We calculate the effective hole mass of 11 crystals that contain magnesium one by one with LDA in GPAW until one reaches 0.32 mₑ within 0.04 mₑ. Earlier calculations give the minimum direct gap for each candidate, as the table lists.

```
candidate     structure  minimum direct gap (eV)
Mg8SeS7            P3m1                     2.70
Na2Mg3Te4         P-43m                     2.11
MgCdSeS             R3m                     1.56
Mg3Zn2Cd3Se8         Pm                     1.16
MgGeN2           Pna2_1                     3.02
MgHgS2            P-4m2                     1.10
MgZnSi2O6            R3                     5.01
MgZnCdTe3          P3m1                     0.98
NaMgAs           P4/nmm                     1.08
MgSi2GeO6            R3                     3.34
Mg2Zn3O5             Cm                     1.62
```

For crystals that contain magnesium, earlier results show that the effective hole mass mostly rises with the minimum direct gap, with a larger minimum direct gap giving a larger effective hole mass. This steers the search.

1. For Mg2Zn3O5, the first candidate, we get 0.74 mₑ.
2. To bring the value down, we take MgZnCdTe3, a crystal with a smaller minimum direct gap of 0.98 eV. The result is 0.23 mₑ.
3. The result is too low, so we move to a crystal with a larger minimum direct gap: Mg3Zn2Cd3Se8, with 1.16 eV. It gives 0.30 mₑ.

This crystal is the one the search looks for, so it ends here.